**A screen of crystals that contain indium by elastic constant C44**

Which of 9 crystals that contain indium had an elastic constant C44 of 62.72 GPa, within 2.00 GPa? The elastic constant C44 was calculated for one candidate at a time with SevenNet-0 in SevenNet. The table below shows the formation energy for every candidate, taken from earlier calculations.

| candidate | formation energy (eV/atom) |
|---|---|
| Sc3GaInN5 (R3m) | -1.1146 |
| In2TeO (R-3m) | -0.4597 |
| InNi2AuBi (P3m1) | -0.0435 |
| InNi2CuBi (P3m1) | 0.0065 |
| Al3InSb2P2 (R3m) | -0.2769 |
| AlIn4As5 (I-4) | -0.2848 |
| AlGaInN3 (P3m1) | -0.5454 |
| InNi2AgBi (P3m1) | 0.0167 |
| In3TlP4 (P3m1) | -0.1036 |

Previous calculations on crystals that contain indium had shown a tendency for the elastic constant C44 to be lower when the formation energy was higher. That tendency guided which candidate came next. The search began with In3TlP4, which gave 20.43 GPa. Too low, and the search moved to a lower formation energy, choosing AlGaInN3 (-0.5454 eV/atom), which gave 63.28 GPa. The calculation for AlGaInN3 gave 63.28 GPa, within the tolerance, so the search ended there after two runs.